Search over pressure for the mean nearest-neighbour distance of ZrSi2GeO8 (P3)

Target: mean nearest-neighbour distance of 1.6724 Å for ZrSi2GeO8 (P3), within 0.0009 Å. Setting to vary: pressure. Calculations with PBE in GPAW. The available settings are 0, 2, 4 and 8 GPa. Nothing in between can be run.

Run 1, at 0 GPa, gives 1.6746 Å. The result is too high. From physics, pressure usually brings the atoms closer together. So the search goes to 4 GPa. It gives 1.6656 Å. The target sits between 0 GPa and 4 GPa. So 2 GPa next. Value: 1.6701 Å. There is no setting that works. 0 GPa gives a result on one side of 1.6724 Å, 2 GPa on the other. Both are outside the tolerance. We keep 0 GPa, with 1.6746 Å, as the closest. Between the two, a straight line reaches the target at about 1.0 GPa.